**Selection of crystals that contain tin with a given maximum zone-centre phonon frequency without LO shift**

Using PBE in VASP, the maximum zone-centre phonon frequency without LO shift of 11 crystals that contain tin is calculated one candidate at a time until one lies within 20.0 cm⁻¹ of 731.2 cm⁻¹. The mean nearest-neighbour distance of each candidate, known from earlier calculations, is listed below.

```
candidate   structure  mean nearest-neighbour distance (Å)
Mg2SnO4          Pbam                                2.051
TaSn2BiO6         R-3                                2.128
Sr3Zr2SnO9     P4/mmm                                2.239
Sc2SnPbO6         R-3                                2.111
Sr2HfSnO6      P4/mbm                                2.186
Si3Sn           P-4m2                                2.454
IrSnO4           Cmmm                                2.025
Rb2Sn2O5       P4/mmm                                2.247
CoNiSn2        P4/mmm                                2.746
La2TiSnO6         R-3                                2.116
Sc2AgSn         F-43m                                3.053
```

For crystals that contain tin, earlier results indicate that the maximum zone-centre phonon frequency without LO shift is mostly lower where the mean nearest-neighbour distance is larger. The choice of candidates follows this.

Starting with Rb2Sn2O5, the result is 652.2 cm⁻¹. This lies below the target. With its smaller mean nearest-neighbour distance of 2.116 Å, La2TiSnO6 is calculated next and gives 602.8 cm⁻¹. La2TiSnO6 does not follow the expected trend: its result moved away from the target. Other factors besides the mean nearest-neighbour distance matter, and further candidates are calculated. Being below the target, this calls for a smaller mean nearest-neighbour distance. IrSnO4, at 2.025 Å, gives 727.2 cm⁻¹. The crystal matches the target value 731.2 cm⁻¹ within the tolerance, which ends the search.